The target is a Young's modulus of 144.35 GPa, with a tolerance of 5.00 GPa, among 9 crystals of space group C2. Each candidate is calculated in turn with rigid-ion Morse in LAMMPS 22 Jul 2025.

Listed below is the volume per atom of the candidates, as found in earlier calculations.

```
candidate      volume per atom (Å³)
Zr6TiGeO16                    11.38
Ca2ZnCoSi4O12                 11.20
SnSiO4                        19.87
Si6GeSnO16                    14.83
TiGe4SnO12                    13.32
Ti2GeO6                       18.47
Si2SnO6                       14.82
Si3SnO8                       14.77
Mg3ZnSi4O12                   11.07
```

Guided by earlier results for crystals of space group C2, the search assumes that a larger volume per atom mostly means a lower Young's modulus.

The first candidate is Si3SnO8, and its Young's modulus comes out as 37.71 GPa. Since the value is below the target, a candidate with a smaller volume per atom is chosen: Mg3ZnSi4O12, at 11.07 Å³. Its result is 143.24 GPa. That is within the tolerance: the crystal sought is Mg3ZnSi4O12, with 143.24 GPa, found after two runs.